## Selection of a crystal with a target density from crystals that contain vanadium

A density of 2.88 g/cm³, within 0.40 g/cm³, is the target of this search among 15 crystals that contain vanadium. For each candidate, the density is obtained from a separate PET-OMat-S calculation in UPET. The candidates are listed below together with their mean atomic mass, which is known beforehand.

<table>
<tr><th>candidate</th><th>structure</th><th>mean atomic mass (u)</th></tr>
<tr><td>VFeSi2</td><td>P2_1</td><td>40.7</td></tr>
<tr><td>V4W4Si3Sn</td><td>P-43m</td><td>95.2</td></tr>
<tr><td>Li2TaVO6</td><td>R-3</td><td>34.2</td></tr>
<tr><td>VOsSb</td><td>half-Heusler</td><td>121.0</td></tr>
<tr><td>TaVRh2</td><td>P4/mmm</td><td>109.4</td></tr>
<tr><td>HfTi2VO8</td><td>C222</td><td>37.8</td></tr>
<tr><td>Hf2VNiSi4</td><td>Pm</td><td>72.4</td></tr>
<tr><td>V3Ni2</td><td>I4/mmm</td><td>54.0</td></tr>
<tr><td>Ti2TaVO8</td><td>Pmm2</td><td>38.0</td></tr>
<tr><td>Li7VO6</td><td>R3</td><td>14.0</td></tr>
<tr><td>Nb2VN3</td><td>C2/m</td><td>46.5</td></tr>
<tr><td>TaV2Mn3Sn2</td><td>Amm2</td><td>85.6</td></tr>
<tr><td>VW2CN2</td><td>Amm2</td><td>76.4</td></tr>
<tr><td>V3Ga3N8</td><td>Pm</td><td>33.9</td></tr>
<tr><td>TiVCN</td><td>R3m</td><td>31.2</td></tr>
</table>

For crystals that contain vanadium, it is known from earlier results that a higher mean atomic mass is mostly accompanied by a higher density. This trend is used to select the next candidate.

A first calculation is made for Li2TaVO6, yielding 5.58 g/cm³.

A lower mean atomic mass is sought in the next candidate because the last result lies above the target. This leads to Li7VO6, with 14.0 u, which gives 2.62 g/cm³.

This crystal is therefore accepted as the one looked for, and the search is concluded.